Target: a mean nearest-neighbour distance of 2.5322 Å ± 0.0005 Å for FeCoNiPt (Pmmm). Parameter varied: strain along [010] under uniaxial stress. Method: PBEsol, VASP. No setting other than -1.5, -1, -0.5 and 0 % can be used in the runs.

Run 1, at -1 %, gives 2.5355 Å. The current result is too high. It is known that stretching a crystal usually moves its atoms apart, so the search moves to -1.5 %, where the value is 2.5321 Å. This meets the target of 2.5322 Å within the tolerance, and the search stops here.